We're looking among 10 crystals of two elements for one with a Debye temperature of 504.5 K, to within 20.0 K. We work through them one by one, using optB88-vdW in SIESTA. Let's start from what we have: the mean nearest-neighbour distance of every candidate, known from earlier calculations.

| candidate | structure | mean nearest-neighbour distance (Å) |
|---|---|---|
| HfN | rock salt | 2.27 |
| Pt3Sn | Cu3Au type | 2.89 |
| FeCo | CsCl type | 2.46 |
| CdTe | wurtzite | 2.87 |
| TiN | rock salt | 2.13 |
| ScS | rock salt | 2.61 |
| Mg2Ge | antifluorite | 2.78 |
| ZrN | rock salt | 2.30 |
| CoPt3 | Cu3Au type | 2.75 |
| HfTe2 | Pa-3 | 2.92 |

Looking at earlier results for crystals of two elements, we see that a larger mean nearest-neighbour distance usually comes with a lower Debye temperature. That tells us where to look. We begin with HfTe2 and get a Debye temperature of 195.5 K. Since the result is below the target, we pick ScS with its smaller mean nearest-neighbour distance of 2.61 Å. That gives 508.1 K. That's within the tolerance of the target, so we have found our crystal.